This exercise finds the shear strain between [010] and [001] giving WMo3Se3S5 (Pm) a minimum optical phonon frequency of 25.07 cm⁻¹, within 0.20 cm⁻¹. All runs are PET-OMat-S+D3(BJ) calculations in UPET. Only the settings 0, +2.25, +4.5 and +6.75 % are available for runs.

We start at +6.75 % and obtain 16.75 cm⁻¹. The first result, taken at an end of the range, was too low. This leaves only one direction open. Running with +2.25 % gives 25.18 cm⁻¹. The deviation from the target of 25.07 cm⁻¹ is within the tolerance, so no further runs are needed. Between the runs, the value of 25.07 cm⁻¹ itself is reached at roughly +2.31 %.